# The lattice parameter a of ScAl3N4 (Pm-3m) as a function of pressure

For ScAl3N4 (Pm-3m), we seek the pressure that brings the lattice parameter a to 4.1358 Å, allowing a deviation of 0.0040 Å. The values come from unnamed-code calculations with r2SCAN. Calculations are available at 0, 4, 8 and 12 GPa and at no other settings.

We begin at 0 GPa, where the calculation yields 4.1894 Å.
With the current result too high, the next step follows from the fact that pressure usually shortens the lattice parameters. That step is 8 GPa, and its value is 4.1474 Å.
According to a straight line through the two most recent results, the target lies at about 10.2 GPa. Since the nearest setting available is 12 GPa, the next run is made there and gives 4.1283 Å.
Between 8 GPa and 12 GPa, two adjacent settings, the target of 4.1358 Å is passed, but both results miss it by more than the tolerance. Of these, 12 GPa comes nearest, at 4.1283 Å. Linear interpolation places the target at about 10.4 GPa.

The complete sequence of runs, as carried out, is summarised in the following table.

| pressure (GPa) | a (Å) |
|---|---|
| 0 | 4.1894 |
| 8 | 4.1474 |
| 12 | 4.1283 |